A crystal of required elastic constant C13, sought among crystals of space group P4/mmm that contain lead

This entry seeks a crystal with an elastic constant C13 of 43.3 GPa, within 4.0 GPa, among 15 crystals of space group P4/mmm that contain lead. Each candidate is calculated in turn with PET-OMat-S, using UPET. The table below lists the mean nearest-neighbour distance for each candidate, taken from earlier calculations.

| candidate | mean nearest-neighbour distance (Å) |
|---|---|
| Ru2SnPbO6 | 2.146 |
| SnPbTe2 | 3.249 |
| SrFe2PbO6 | 2.118 |
| YSn2Pb | 3.375 |
| Pb4Te3Se | 3.192 |
| ZnPbS2 | 2.808 |
| SnPbSe2 | 3.072 |
| Al2SnPbO6 | 2.020 |
| Na2PbPN | 2.510 |
| ScVPb2O6 | 2.108 |
| Sn2Pb2TeSe2S | 3.008 |
| BaFe2PbO6 | 2.141 |
| Cu2PbPN | 2.253 |
| CaPbBi2 | 3.490 |
| TiNbPb2O6 | 2.160 |

In earlier results for crystals of space group P4/mmm that contain lead, those with a larger mean nearest-neighbour distance have mostly shown a lower elastic constant C13. The search makes use of this.

For TiNbPb2O6, the first candidate, the elastic constant C13 comes out at 110.2 GPa. The value lies above the target, so SnPbSe2, whose mean nearest-neighbour distance of 3.072 Å is larger, is calculated next, giving 13.3 GPa. A straight line through the last two results puts the target at a mean nearest-neighbour distance of about 2.790 Å. Of the candidates left, ZnPbS2 comes nearest (2.808 Å), and it gives 22.6 GPa. From the last two results, a linear estimate suggests a mean nearest-neighbour distance of about 2.220 Å. The remaining candidate nearest to this is Cu2PbPN (2.253 Å), giving 43.3 GPa. The result falls within the tolerance of the target, so this is the crystal being sought.